# Target mean nearest-neighbour distance for Au2Bi (cubic Laves), varying the pressure

Target: a mean nearest-neighbour distance of 2.9821 Å for Au2Bi (cubic Laves), within 0.0006 Å, to be reached by adjusting the pressure. Runs use TPSS in VASP 6.6.1. We can run at 0, 0.5, 1 and 1.5 GPa, nothing in between.

Run one is at 0 GPa and gives 2.9949 Å.

Pressure usually brings the atoms closer together. With the current value too high, that points to 1 GPa, which gives 2.9865 Å.

A straight line through the last two runs reaches the target at about 1.52 GPa. The nearest available setting is 1.5 GPa, which gives 2.9824 Å.

The search ends with this run, as the result lies within the tolerance.